Calculations with SevenNet-0+D3(BJ) in SevenNet were made, one candidate at a time, to find which of 12 crystals of four elements had a formation energy of −3.218 eV/atom within 0.100 eV/atom. The table below lists the volume per atom of each candidate, taken from earlier calculations.

```
candidate           volume per atom (Å³)
NaAsNF (R3m)                      12.862
Bi2Sb2Te5Se (C2/m)                31.657
Al2GaInN4 (P-42m)                 11.958
BaCaTi2O6 (P4mm)                  12.297
LaScPbO4 (I4mm)                   14.827
ZrHfSn2S8 (Pm)                    21.836
Bi3SbTe3S3 (R3m)                  28.398
ZrHfSi2O8 (I-4m2)                 10.983
Lu2AlGaO6 (R3)                    11.277
Bi5AsTe5Se4 (P3m1)                30.116
Zr2HfGeO8 (Pmm2)                  11.036
Sc2ZrHfO7 (Cmc2_1)                12.903
```

Among crystals of four elements, earlier results had shown that the formation energy was mostly higher where the volume per atom was larger. The candidates were picked with this in mind.

1. The first candidate was NaAsNF, with a formation energy of −1.010 eV/atom.
2. The result was too high. Next came Zr2HfGeO8, with a smaller volume per atom of 11.036 Å³, which gave −2.913 eV/atom.
3. Since the value exceeded the target, ZrHfSi2O8, with its smaller volume per atom of 10.983 Å³, was taken next, giving −3.245 eV/atom.

This crystal met the target within the tolerance, so the search ended here.